For Ta2O5 (Cmmm), the pressure was sought at which the mean nearest-neighbour distance equalled 1.928 Å to within 0.001 Å. All runs used PBEsol in Quantum ESPRESSO. Only the settings 0, 1.5, 3, 4.5 and 6 GPa were available for runs.

The first run, at 0 GPa, gave 1.936 Å. Because pressure usually brings the atoms closer together, and because the value so far was too high, the search continued with 3 GPa. This run gave 1.928 Å. The result met the target of 1.928 Å within the tolerance, so no further runs were made.